At what biaxial strain in the (001) plane does the density of BaNi2P2 (I4/mmm) reach 5.81 g/cm³, to within 0.01 g/cm³? We answer this with calculations using PBEsol in SIESTA 5.4.2. Runs are available only at -2, -1, 0, +1 and +2 %, and no intermediate settings may be used.

The first run, at 0 %, gives 5.91 g/cm³. At this stage the value is too high. It is known that stretching a crystal usually lowers its density, and so the setting +2 % should bring the value closer to the target. The run gives 5.82 g/cm³. This is within the tolerance of the target, so the search ends here.